The biaxial strain in the (001) plane is varied until the volume per atom of NaBr (rock salt) equals 27.10 Å³ to within 0.10 Å³. Each run is a calculation with PBE in VASP 6.6.1. Runs can be carried out at -1.2, 0, +1.2 and +2.4 % only.

Starting at 0 %, the value obtained is 27.30 Å³.

The present value is too high. As stretching a crystal usually gives it more volume, the appropriate next setting is -1.2 %. The calculation at this setting gives 26.81 Å³.

For the neighbouring settings -1.2 % and 0 %, the calculated values enclose the target of 27.10 Å³. Neither is within the tolerance, so the search closes without a result. The closest value, 27.30 Å³, belongs to 0 %, and a linear estimate places the target near -0.5 %.